I want to find the biaxial strain in the (001) plane at which CaHBr (P4/nmm) has a mean nearest-neighbour distance of 2.5491 Å, within 0.0020 Å. For this, I run r2SCAN+D3(BJ) calculations in the unnamed code. The set of settings I can compute is fixed to -1, 0, +1 and +2 %, and no other setting can be checked.

I begin with a run at -1 % and obtain 2.5271 Å. The last run left the value too low. Given that stretching a crystal usually moves its atoms apart, the next setting should be 0 %. With it I get 2.5384 Å. A straight line through the last two runs reaches the target at about +0.9 %. The nearest available setting is +1 %, which gives 2.5497 Å. The result lies within the tolerance. I end the search after three runs.

All runs described so far are summarized below in the order in which I carried them out.

```
strain (%)  mean nearest-neighbour distance (Å)
-1                                       2.5271
0                                        2.5384
1                                        2.5497
```